Which of 11 crystals that contain zinc has a band gap of 4.235 eV, within 0.100 eV? To find out, we run HSE06@PBE calculations in GPAW 26.7.0, one candidate per run. Just so it's clear where the structures come from, they had been relaxed with PBE beforehand, not with the method used for these values. The table gives the mean atomic mass for all the candidates, known beforehand.

| candidate | structure | mean atomic mass (u) |
|---|---|---|
| Mg2ZnCdTe4 | Pm | 92 |
| Zn2SeS | P6_3mc | 60 |
| Zn2Hg2SeS3 | Pmm2 | 88 |
| Ca3ZnF8 | Cmmm | 28 |
| CaZnAsI | Pmm2 | 77 |
| CdZnS2 | Pmc2_1 | 60 |
| Zn3Cd3TeSe3S2 | P31m | 80 |
| ZnCd2Te3 | P6_3mc | 112 |
| Mg2Zn2Cd2S5O | Cm | 48 |
| Zn2Cd4Te3Se3 | Cm | 100 |
| ZnBeS2 | P3m1 | 35 |

Earlier results for crystals that contain zinc show that those with a higher mean atomic mass mostly have a smaller band gap, so we use that to choose. Starting with CaZnAsI, we get a band gap of 1.768 eV. The result lies below the target. The next candidate therefore has a lower mean atomic mass, namely ZnBeS2 at 35 u, and gives 4.236 eV. Here we have it: this crystal is the one we wanted.